Crystals that contain platinum: search for a prescribed net spin moment per atom

From a set of 9 crystals that contain platinum, a crystal with a net spin moment per atom of 0.6 μB is sought, with a tolerance of 0.1 μB. The net spin moment per atom is computed for one candidate at a time using PBE in CP2K 2026.2. The crystal structures used in these calculations had previously been relaxed with LDA.

The density of states near the Fermi level of each candidate is known from earlier calculations and is listed below.

```
candidate,DOS within 0.2 eV of the Fermi level (states/eV per atom)
Fe2Co2Pt (I4mm),0.64
MnPt3 (Cu3Au type),0.74
Fe3CoNiPt (P3m1),0.78
Ni2Pt (I4/mmm),1.40
Fe7Pt (Im-3m),0.59
Fe3Ni4Pt (I4/mmm),0.66
Fe5Ni2Pt3 (P2/m),0.56
Fe3Ni3Pt2 (P4mm),0.80
Fe3Co4Pt (I4/mmm),0.59
```

Among crystals that contain platinum, a higher density of states near the Fermi level has mostly been found together with a smaller net spin moment per atom in earlier results, and the search is directed accordingly. The first candidate is Fe3CoNiPt, whose net spin moment per atom comes out as 1.7 μB. The target has been exceeded, which calls for a higher density of states near the Fermi level. The next candidate is Ni2Pt, with 1.40 states/eV per atom, and the result is 0.6 μB. With this result the search is complete after two runs. The crystal matches 0.6 μB within the tolerance.